The question considered here is which of 13 crystals that contain germanium reaches a minimum direct gap of 4.406 eV to within 0.200 eV. Calculations in VASP with PBE address it, candidate by candidate. Prior to these calculations, the crystal structures were relaxed with PBEsol.

The mean atomic mass of each candidate is already known and is listed in the following table.

```
candidate  structure  mean atomic mass (u)
GeS2           I-42d                  45.6
MgGeN2          R-3m                  31.2
ZrHf2GeO8       Pmm2                  54.1
Si2GeO6         C222                  25.0
MgGeO3          C2/m                  29.0
BaHfGe2O7       Imma                  52.1
Ba2GeO4         Pnma                  58.8
Ge4SnTe5          Cm                 104.7
Si2GeSnO8       P2/m                  31.3
Ge3N4          Fd-3m                  39.1
SiGe3         P6_3mc                  61.5
HfGeO4       P-42_1m                  52.5
ZrTiGe2O6       I4mm                  38.0
```

For crystals that contain germanium, previous results suggest that the mean atomic mass and the minimum direct gap tend to move in opposite directions: those with a higher mean atomic mass mostly have a smaller minimum direct gap. This serves as a guide in the present search.

Starting with Si2GeSnO8, the calculated minimum direct gap is 2.469 eV.

The result is below the target, which points to a crystal with a lower mean atomic mass. For MgGeO3, with a mean atomic mass of 29.0 u, the value obtained is 2.803 eV.

Since the result falls short of the target, the next candidate is chosen with a lower mean atomic mass. This is Si2GeO6, with a mean atomic mass of 25.0 u, and its calculation yields 4.483 eV.

As this value is within the tolerance of the target, the search is concluded, and this crystal is the one sought.